## Formation energy of crystals of space group Pmm2: search for a target value

The formation energy was to come to −0.282 eV/atom, within 0.060 eV/atom, for one of 10 crystals of space group Pmm2. The candidates were calculated singly with r2SCAN in the unnamed code.

The candidates, with their mean atomic mass as already known:

\begin{tabular}{lr}
\hline
candidate & mean atomic mass (u) \\
\hline
Ba2TiSnO6 & 54 \\
Ag5PdSn2 & 110 \\
Ti2NbWSi4 & 61 \\
AgIrWMo & 145 \\
Cu3Ag3Sn2 & 94 \\
TaGaCd2Bi4 & 164 \\
Hf2TiVSi4 & 71 \\
Al2GaInSb4 & 91 \\
ZnAg6Si & 93 \\
ZrVN2 & 43 \\
\hline
\end{tabular}

Previous results for crystals of space group Pmm2 indicated that the formation energy mostly rose with the mean atomic mass, those with a higher mean atomic mass having a higher formation energy. The search followed this.

The first candidate was Ag5PdSn2, with a formation energy of −0.070 eV/atom.

The result was too high. Next came Cu3Ag3Sn2, with a lower mean atomic mass of 94 u, which gave 0.099 eV/atom.

With Cu3Ag3Sn2, the result moved away from the target despite its mean atomic mass. The rule of thumb did not hold here, and the search went on. Being too high, the result pointed to a lower mean atomic mass. Al2GaInSb4 (91 u) was calculated next and gave −0.244 eV/atom.

This crystal met the target within the tolerance, so the search ended here.